There are 12 films that contain arsenic to choose from. The target is an ionisation energy of 5.008 eV, with a tolerance of 0.020 eV. The candidates are calculated one after another with r2SCAN in the unnamed plane-wave code. These calculations start from structures that had already been relaxed with PBEsol. The table below lists the band gap of each candidate. These values come from earlier calculations.

\begin{tabular}{lrrr}
\hline
candidate & crystal structure & film & band gap (eV) \\
\hline
Al5As2P3(100) & Imm2 & 5.9 Å & 0.558 \\
Hf3As2S3(10-10) & P-62m & 6.2 Å & 0.173 \\
AlInAs2(11-20) & R3m & 10.4 Å & 1.128 \\
Ga3AlAs4(11-20) & R3m & 4.0 Å & 1.920 \\
Al3Ga2SbAs4(11-20) & R3m & 6.1 Å & 0.388 \\
AlGaAg2As2I2(100) & C2 & 15.3 Å & 0.815 \\
Ga4SbAsP2(11-20) & R3m & 6.0 Å & 0.412 \\
AlGa4As4P(010) & Cm & 7.9 Å & 1.321 \\
Ga3InSb2AsP(010) & Cm & 10.5 Å & 0.930 \\
Ga2AsP(110) & I-42d & 13.7 Å & 1.087 \\
In2AsN(11-20) & R3m & 3.9 Å & 1.624 \\
GaInAs2(11-20) & R3m & 4.2 Å & 1.895 \\
\hline
\end{tabular}

We use a trend to guide the search. For films that contain arsenic, earlier results link a larger band gap to a higher ionisation energy in most cases. The search begins with Hf3As2S3(10-10). Its ionisation energy is 3.601 eV. Since the value is too low, the search moves to a larger band gap. The next candidate is GaInAs2(11-20), with 1.895 eV. It gives 5.400 eV. A straight line through the last two results puts the target at a band gap of about 1.520 eV. Of the remaining candidates, In2AsN(11-20) comes nearest, with 1.624 eV. It gives 5.446 eV. With In2AsN(11-20), the search moved in the wrong direction. This goes against the rule of thumb. Other things besides the band gap must matter. The next step follows. Since the value is too high, the search moves to a smaller band gap. The next candidate is Ga2AsP(110), with 1.087 eV. It gives 5.337 eV. This result is too high. So the next candidate should have a smaller band gap. I chose AlGaAg2As2I2(100), with a band gap of 0.815 eV. It gives 5.018 eV. The target of 5.008 eV is met within the tolerance. The search over crystals took five runs.